We look for a band gap of 0.523 eV, within 0.100 eV, among 15 crystals that contain germanium. The band gap is calculated with WC in SIESTA 5.4.2, one candidate at a time. The crystal structures were relaxed beforehand with a different method, PBE. We do not need to calculate the mean atomic mass. It is known for all candidates:

\begin{tabular}{lr}
\hline
candidate & mean atomic mass (u) \\
\hline
Hf3Co3Si2Ge (P-62m) & 93 \\
Si2GeSnO8 (Amm2) & 31 \\
Si3Ge2 (R3m) & 46 \\
PdPtGe2 (Pmc2\_1) & 112 \\
Si4GeC5 (R3m) & 25 \\
SiGeSn2O8 (Imm2) & 39 \\
GeAs (I4mm) & 74 \\
CoNiSiGe (Pm) & 55 \\
WSiGeO6 (P2) & 42 \\
Pt2SiGe (Pmm2) & 123 \\
Si3Ge (C2/m) & 39 \\
ZrTiGe4O12 (C2) & 35 \\
CoRuSiGe (Pm) & 65 \\
VGe2B (R3m) & 52 \\
ZrHfGe2O8 (C2/m) & 45 \\
\hline
\end{tabular}

Earlier results for crystals that contain germanium link the two properties the opposite way: a higher mean atomic mass mostly comes with a smaller band gap. This holds for crystals that contain germanium, and we use it to guide the choice. First up is CoNiSiGe, with a band gap of 0.000 eV. The result is too low. We move to a lower mean atomic mass and take WSiGeO6 (42 u). It gives 3.108 eV. Draw a straight line through the last two results. It reaches the target near a mean atomic mass of 53 u. The closest remaining candidate is VGe2B (52 u), and it gives 0.000 eV. A straight line through the last two results puts the target at a mean atomic mass of about 50 u. Of the crystals left, Si3Ge2 comes nearest, at 46 u. It gives 0.516 eV. The search is over after four runs: this crystal is the one we were looking for.